The search here runs through 14 films that contain indium, looking for a surface energy of 0.508 J/m² within 0.040 J/m². Each candidate is calculated in turn with MACE-MPA-0, using MACE.

Previous calculations supply the mean nearest-neighbour distance for all of the candidates, collected here.

```
candidate,crystal structure,film,mean nearest-neighbour distance (Å)
GaIn2Sb3(010),Imm2,20.7 Å,2.749
In2CS(11-20),R3m,5.8 Å,2.251
GaIn2As2P(100),Imm2,6.3 Å,2.474
Ga2In2BiP3(010),Cm,10.2 Å,2.478
InAg2(11-20),R-3m,6.3 Å,2.838
In2CO(11-20),R3m,7.4 Å,2.137
InTe(10-10),NiAs type,7.5 Å,3.076
Sc2InN3(001),Immm,9.6 Å,2.151
ScZnInO4(11-20),R3m,6.8 Å,2.009
InN(110),zinc blende,16.1 Å,2.163
InGaZnO4(11-20),R3m,8.4 Å,1.975
LiInO2(11-20),R-3m,7.9 Å,2.067
AlInO3(001),C2/m,17.6 Å,1.851
Ga2InB2P5(100),I-4m2,5.4 Å,2.132
```

Earlier results for films that contain indium show that those with a larger mean nearest-neighbour distance mostly have a lower surface energy, which helps guide the choice.

To begin, Ga2In2BiP3(010) is calculated. Its surface energy is 0.402 J/m². Since the value is below the target, GaIn2As2P(100) follows, its mean nearest-neighbour distance of 2.474 Å being smaller. It returns 0.513 J/m². This is the crystal the search was looking for, found after two runs.